This example searches 11 crystals of space group P3m1 for a band gap of 0.709 eV, within 0.090 eV. Using Quantum ESPRESSO with RPBE, we calculate the candidates one by one. Before these calculations, the structures had been relaxed with another method, PBE. Each candidate's mean atomic mass is known in advance. The values are as follows.

\begin{tabular}{lr}
\hline
candidate & mean atomic mass (u) \\
\hline
AlInSbAs & 84.6 \\
AlGa2As3 & 65.2 \\
AlGaSbAs & 73.3 \\
Mg2PCl & 28.8 \\
Si3GeO8 & 23.7 \\
ScAl3In2N6 & 36.6 \\
AlGa2P3 & 43.2 \\
Si3C & 24.1 \\
AlGa2N3 & 34.7 \\
AlGa2Sb3 & 88.6 \\
AlBSbAs & 58.6 \\
\hline
\end{tabular}

Among crystals of space group P3m1, earlier results show a general pattern: where the mean atomic mass is higher, the band gap is mostly smaller. This helps guide the search.

For the first candidate, ScAl3In2N6, the band gap is 0.908 eV. Too high. AlGa2P3, with a higher mean atomic mass of 43.2 u, comes next. It yields 1.754 eV. The rule of thumb does not hold for AlGa2P3, whose result lies further from the target. Clearly more than the mean atomic mass counts here, and we continue. With the value too high, a higher mean atomic mass is sought, and AlBSbAs (58.6 u) is selected. It returns 0.623 eV. Since the result lies within the tolerance of the target, this is the crystal we were searching for.